We looked among 11 films with (11-20) faces for one whose ionisation energy came to 4.666 eV, within 0.030 eV, calculating one candidate after another with AM05 in Quantum ESPRESSO. The structures used here had first been relaxed with PBEsol. The table below shows the band gap for every candidate, taken from earlier calculations.

| candidate | crystal structure | film | band gap (eV) |
|---|---|---|---|
| AlGaPN(11-20) | P3m1 | 6.9 Å | 1.522 |
| Si3Ge(11-20) | R3m | 7.8 Å, H-capped | 1.131 |
| AlGa4P5(11-20) | R3m | 7.7 Å | 1.163 |
| GaInP2(11-20) | R3m | 8.0 Å | 1.294 |
| ZnSiN2(11-20) | R3m | 9.2 Å | 1.198 |
| GaAlSb2(11-20) | R3m | 8.7 Å | 0.643 |
| CaMgTe2(11-20) | P3m1 | 9.5 Å | 2.584 |
| ZnTe(11-20) | wurtzite | 8.6 Å | 2.118 |
| In2SbAs(11-20) | P3m1 | 8.9 Å | 0.984 |
| AlInP2(11-20) | R3m | 8.0 Å | 1.396 |
| GaInN2(11-20) | P3m1 | 10.1 Å | 0.798 |

Earlier results for films with (11-20) faces showed that those with a larger band gap mostly had a higher ionisation energy, and this guided the choice.

The first candidate was AlInP2(11-20), with an ionisation energy of 5.467 eV. That was too high, so the next candidate had a smaller band gap: GaAlSb2(11-20), with 0.643 eV. It gave 4.657 eV. With that result, the search had found its crystal after two runs.